The question here is which share of Zn replaced by Mg gives ZnO (rock salt) a Poisson's ratio of 0.2292, within 0.0070. We calculate the Poisson's ratio with PBE, using VASP 6.6.1. The calculations are possible at 0, 25, 50, 75 and 100 % and at no other setting.

The search starts at 50 %, where the result is 0.2663.

We are above the target but cannot yet tell which way to go, so we run at 25 % as well. This gives 0.3015.

From a linear estimate based on the last two runs, we expect the target near 76 %. We run at 75 %, the closest available setting, and obtain 0.2281.

The result falls within the tolerance, so no further run is needed.